The task is to find the pressure at which the density of CdH6C2 (P2_1/c) reaches 2.674 g/cm³, within 0.020 g/cm³. This is determined by calculations with HSE06+D3 in VASP. Runs are limited to 0, 0.5, 1 and 2 GPa.

At 0 GPa, the calculated value is 2.423 g/cm³. Given that the present value is too low and that pressure raises the density, the appropriate next setting is 0.5 GPa. It gives 2.568 g/cm³. A straight line through the last two points meets the target at about 0.87 GPa, so the next run is at 1 GPa, the nearest available setting. It gives 2.678 g/cm³. The deviation from the target is within the tolerance, which ends the search.

A complete list of the runs, in order of execution, follows.

\begin{tabular}{lr}
\hline
pressure (GPa) & density (g/cm³) \\
\hline
0 & 2.423 \\
0.5 & 2.568 \\
1 & 2.678 \\
\hline
\end{tabular}